Calculations with GLLB-SC in GPAW 26.7.0, one candidate at a time, look for an effective hole mass of 1.39 mₑ within 0.07 mₑ among 13 crystals that contain titanium. Prior structure relaxation: PBEsol.

Earlier calculations give the band gap of each candidate:

<table>
<tr><th>candidate</th><th>structure</th><th>band gap (eV)</th></tr>
<tr><td>TiO2</td><td>P2_1/c</td><td>4.205</td></tr>
<tr><td>Sr2TiPbO6</td><td>P4mm</td><td>2.243</td></tr>
<tr><td>TiCd2SnO6</td><td>R3</td><td>4.227</td></tr>
<tr><td>LiTi2BiO6</td><td>R3</td><td>4.287</td></tr>
<tr><td>TiSi2O6</td><td>C2</td><td>6.885</td></tr>
<tr><td>TiZnCdSe4</td><td>I-4</td><td>1.551</td></tr>
<tr><td>HfTiO4</td><td>Cmmm</td><td>4.267</td></tr>
<tr><td>Ti4PdPt3Ge4</td><td>P-43m</td><td>1.239</td></tr>
<tr><td>ZrTiPb2O6</td><td>I4mm</td><td>3.980</td></tr>
<tr><td>HfTiPb2O6</td><td>R3m</td><td>4.314</td></tr>
<tr><td>Ti3SnSe8</td><td>P-4</td><td>1.738</td></tr>
<tr><td>TiCoSb</td><td>half-Heusler</td><td>1.432</td></tr>
<tr><td>TiSn3Se2S6</td><td>Cm</td><td>0.809</td></tr>
</table>

Among crystals that contain titanium, those with a larger band gap have mostly had a larger effective hole mass in earlier results, which guides the search.

For HfTiO4, the first candidate, effective hole mass is 2.41 mₑ. The result is too high, which points to a smaller band gap. The next candidate is therefore Sr2TiPbO6, with a band gap of 2.243 eV, and it gives 1.90 mₑ. Above the target, so a smaller band gap is tried next. Ti4PdPt3Ge4, at 1.239 eV, gives 0.67 mₑ. A straight line through the last two results puts the target at a band gap of about 1.827 eV. Nearest among those left is Ti3SnSe8 (1.738 eV), giving 1.39 mₑ. This crystal is the one looked for, and the search ends here.